Which of 8 films with (001) faces has an ionisation energy of 6.1 eV, to within 0.1 eV? The ionisation energy is calculated for one candidate after another with rev-vdW-DF2 in CP2K. The crystal structures used here had been relaxed beforehand with PBE.

Listed here is band gap for the candidates, as found in earlier calculations.

| candidate | crystal structure | film | band gap (eV) |
|---|---|---|---|
| ScN(001) | rock salt | 4.5 Å | 0.52 |
| BaAgO2(001) | Cmcm | 8.7 Å | 0.87 |
| MgTi2O5(001) | Cmcm | 15.2 Å | 2.11 |
| LaNbO4(001) | I4_1/a | 8.8 Å | 3.87 |
| RuP4(001) | P-1 | 11.7 Å | 0.23 |
| SiGe(001) | Pnma | 6.8 Å, H-capped | 0.96 |
| KSbSe2(001) | P2/c | 18.8 Å | 1.09 |
| Na3AsS4(001) | P-42_1c | 10.8 Å | 1.71 |

For films with (001) faces, earlier results indicate that ionisation energy is mostly higher where band gap is larger. The search uses this to pick candidates. Starting with SiGe(001), the calculation gives 4.7 eV. Since the result is too low, Na3AsS4(001) is chosen next for its larger band gap of 1.71 eV, and it gives 6.1 eV. That matches 6.1 eV closely enough, so the search stops after two runs.